For Mg2Cd2HgTe5 (C2), we search for the share of Te replaced by Se that gives a formation energy of -0.931 eV/atom, with a tolerance of 0.010 eV/atom. The calculations use r2SCAN in the unnamed code. You can pick from 0, 40, 60, 80 and 100 %, and no other settings are possible for the runs.

At 60 %, our first calculation gives -0.817 eV/atom. The value is above the target, but from a single run we cannot tell the direction. A second run at 40 % gives -0.764 eV/atom. That step went in the wrong direction. Going to the other side, at 100 %, we get -0.938 eV/atom. The result lies within the tolerance, which completes the search. For the record, interpolation between runs gives about 97.7 % for exactly -0.931 eV/atom.